### Finding the biaxial strain in the (010) plane that gives NbInO4 (Cmmm) a target mean nearest-neighbour distance

To find the biaxial strain in the (010) plane that brings the mean nearest-neighbour distance of NbInO4 (Cmmm) to 2.0279 Å (within 0.0020 Å), I ran a series of PBEsol calculations with GPAW. The choice is limited to 0, +1.2, +2.4 and +3.6 %, so any answer has to be one of those.

Starting at 0 %, the run gives 1.9977 Å. At this point the result is too low. The physics helps here: stretching a crystal usually moves its atoms apart. So +2.4 % is the sensible next step, and it returns 2.0282 Å.

That is within the tolerance, so the search stops here. For exactly 2.0279 Å, interpolation between the runs gives about +2.38 %.